This search asks at which biaxial strain in the (0001) plane Nb4VN5 (P-6m2) reaches a density of 8.01 g/cm³, within 0.03 g/cm³. VASP 6.6.1 with PBEsol supplies the values. The available runs use -2, -1, 0, +1 and +2 %, and nothing lies in between.

The first run, at -1 %, gives 8.13 g/cm³. The current result is too high. Since stretching a crystal usually lowers its density, the next run moves to 0 %, which gives 8.00 g/cm³. With this value inside the tolerance, no further run is needed.